This page records a search among 11 crystals of space group Cmmm for a density of states near the Fermi level of 0.641 states/eV per atom (tolerance 0.060 states/eV per atom). Each candidate was calculated individually with MS2 as implemented in VASP 6.6.1.

Earlier calculations provide the mean nearest-neighbour distance for every candidate, as given in the following table.

| candidate | mean nearest-neighbour distance (Å) |
|---|---|
| ZrHf | 3.07 |
| NbW | 2.78 |
| NbRe | 2.75 |
| ScHf | 3.07 |
| HfTa | 2.91 |
| TiTa3C4 | 2.20 |
| ZrTa3C4 | 2.23 |
| NbMo | 2.78 |
| HfTi | 2.92 |
| TaNb | 2.85 |
| Ta3NbC4 | 2.22 |

Earlier results for crystals of space group Cmmm show that those with a larger mean nearest-neighbour distance mostly have a higher density of states near the Fermi level. This tendency guides the choice of the next candidate.

A first calculation on TiTa3C4 yields 0.305 states/eV per atom.

The next candidate is ZrTa3C4, selected for its larger mean nearest-neighbour distance of 2.23 Å, since the previous value was too low. Its result is 0.295 states/eV per atom.

Against the rule of thumb, ZrTa3C4 takes the result further from the target. This indicates that the mean nearest-neighbour distance does not account for everything, and the search is continued. As the result falls short of the target, the search moves to a larger mean nearest-neighbour distance. The next candidate, NbRe (2.75 Å), yields 0.555 states/eV per atom.

Linear estimate from the last two points: target at a mean nearest-neighbour distance of about 2.92 Å. Closest remaining candidate: HfTi, at 2.92 Å. Result: 1.785 states/eV per atom.

The next candidate is NbW, selected for its smaller mean nearest-neighbour distance of 2.78 Å, since the previous value was too high. Its result is 0.618 states/eV per atom.

The result falls within the tolerance, so this crystal is the one that was looked for, and the search ends after five runs.